Here the task is to tune the strain along [010] under uniaxial stress until the volume per atom of Ga3Sb2As (Imm2) is 28.012 Å³, within 0.010 Å³. The runs are done with PBE in Quantum ESPRESSO. In this exercise, calculations are limited to -0.5, 0, +0.5 and +1 %.

Starting at -0.5 %, we obtain 27.775 Å³.

We move to +0.5 %, since the value so far is too low and stretching a crystal usually gives it more volume. This run gives 27.931 Å³.

Drawing a straight line through the last two results, we expect the target at about +1.02 %. We run at the closest available setting, +1 %, and get 28.008 Å³.

This lies within the tolerance of the target, so no further runs are needed.

The table gives the complete set of runs described above, from first to last.

```
strain (%)  volume per atom (Å³)
-0.5                      27.775
0.5                       27.931
1                         28.008
```